In this exercise we ask at which strain along [001] under uniaxial stress the minimum direct gap of Pd2TeSeS2 (Pc) reaches 1.73 eV, within 0.01 eV. We answer the question with HSE06 calculations in VASP. The structures entering these calculations come from an earlier relaxation with r2SCAN. For this task, the runs have been set up at 0, +1.2, +2.4 and +3.6 % and at no other settings.

We begin with a run at 0 %, which gives 1.66 eV. Run one took an extreme setting and fell short. Settings on one side are all that is left. Trying +1.2 % gives 1.73 eV. This meets the target of 1.73 eV within the tolerance, and the search is complete.